**Setting the minimum direct gap of BP (zinc blende) by adjusting the shear strain between [110] and [001]**

The minimum direct gap of BP (zinc blende) depends on the shear strain between [110] and [001], and the task is to find the setting at which it equals 3.16 eV within 0.03 eV. All calculations use AM05 in SIESTA. The calculations are possible at the settings 0, +1.5, +3 and +4.5 % and at no others.

Starting at 0 %, the calculation returns 3.34 eV. The search began at one of the two extreme settings, and the value obtained there was too high. This leaves only the settings on a single side as options, and +1.5 % was run next. It gave 3.15 eV. This result lies close enough to the target, so no further runs are needed. Between the runs, an interpolation places the exact value of 3.16 eV at about +1.42 %.